# Progress on adjusting pressure to bring the volume per atom of NaCoO2 (R-3m) to a target value

At which pressure does NaCoO2 (R-3m) reach a volume per atom of 9.604 Å³, within 0.060 Å³? We settle this with revPBE calculations done in GPAW 26.7.0. The available settings are 0, 5, 10, 15 and 20 GPa, and any answer must come from this list.

At 0 GPa, the starting point, the result is 9.949 Å³. Our current value was too high. Physics helps here: pressure lowers the volume per atom. That fixes the side of the next setting, 10 GPa, and the run there gave 9.311 Å³. A straight line through the last two runs reaches the target at about 5.4 GPa. The nearest setting available is 5 GPa, and it gives 9.601 Å³. The value is within the tolerance, and we stopped the search at this point, after three runs in total.

The runs described so far are summarised below, in the order in which we made them.

| pressure (GPa) | volume per atom (Å³) |
|---|---|
| 0 | 9.949 |
| 10 | 9.311 |
| 5 | 9.601 |